We look for the isotropic strain at which SiC (wurtzite) has an energy above the undeformed crystal of 62 meV/atom, within 3 meV/atom. The runs use PBEsol in the unnamed plane-wave code. Calculations exist for -3, -1.8, -1.2 and -0.6 % and for no other settings.

The first run, at -1.8 %, gives 22 meV/atom. The current value is too low, and the energy rises as the crystal is deformed further. We therefore try -3 % and get 63 meV/atom. That is close enough to 62 meV/atom. The search stops after two runs.